This search goes through 12 crystals that contain zinc until one reaches an effective hole mass of 1.715 mₑ within 0.060 mₑ. Calculations use PBEsol in VASP, one candidate at a time. Previous calculations provide the minimum direct gap of every candidate, as listed below.

<table>
<tr><th>candidate</th><th>structure</th><th>minimum direct gap (eV)</th></tr>
<tr><td>MgZnGa2In2O8</td><td>Pm</td><td>1.6</td></tr>
<tr><td>ZnSnSeS</td><td>P3m1</td><td>0.7</td></tr>
<tr><td>ZnH8Br2N4</td><td>C2/m</td><td>4.3</td></tr>
<tr><td>MgZnTe2</td><td>P-4m2</td><td>1.5</td></tr>
<tr><td>Zn3CdHgTe5</td><td>Cm</td><td>0.6</td></tr>
<tr><td>Zn3SeS2</td><td>Imm2</td><td>1.7</td></tr>
<tr><td>Zn4CdSe5</td><td>I-4m2</td><td>1.0</td></tr>
<tr><td>Mg3ZnO4</td><td>R-3m</td><td>3.3</td></tr>
<tr><td>MgZnAsI</td><td>P3m1</td><td>0.4</td></tr>
<tr><td>Zn3CdSeS3</td><td>Pm</td><td>1.5</td></tr>
<tr><td>Mg3Zn4CdO8</td><td>Pm</td><td>0.9</td></tr>
<tr><td>Mg3Zn5S8</td><td>Pm</td><td>2.5</td></tr>
</table>

Previous results for crystals that contain zinc show minimum direct gap and effective hole mass rising together in most cases, with a larger minimum direct gap usually paired with a larger effective hole mass. This guides the selection.

1. We start with MgZnTe2. Its effective hole mass comes out as 0.280 mₑ.
2. The result is below the target. We move to a larger minimum direct gap and try ZnH8Br2N4 (4.3 eV), which gives 1.700 mₑ.

With this result, the sought crystal is found and the search is complete.